For LaB6 (Pm-3m), the volume per atom should reach 10.064 Å³, within 0.060 Å³. The biaxial strain in the (001) plane needed is found with PET-OMat-S in UPET 0.3.1. The choice is limited to -1.5, 0, +1.5 and +3 %, since runs are possible only there.

The search starts at 0 %, which gives 10.247 Å³. The value so far is too high. Since stretching a crystal usually gives it more volume, the next setting is -1.5 %, which gives 9.958 Å³. No setting meets the target of 10.064 Å³. It lies between the results for -1.5 % and 0 %, and the closer of these is -1.5 % with 9.958 Å³. Linear interpolation places the target near -0.9 %.